### Finding the strain along [001] under uniaxial stress that gives SiO2 (C222_1) a target uniaxial stress

We want the uniaxial stress of SiO2 (C222_1) to come to 0.4 GPa, give or take 0.1 GPa, and we look for the strain along [001] under uniaxial stress that does this. Each run is a Tersoff calculation in LAMMPS. Our choice is restricted to -2, -1, +1 and +2 %, because these are the only settings at which a run can be done.

We begin with -1 %, which gives -0.5 GPa. So far the result is too low. We know that more stretching needs more tensile stress, and this tells us which side to move to. The next setting is +1 %, and it gives 0.4 GPa. Since this lies within the tolerance, we stop here.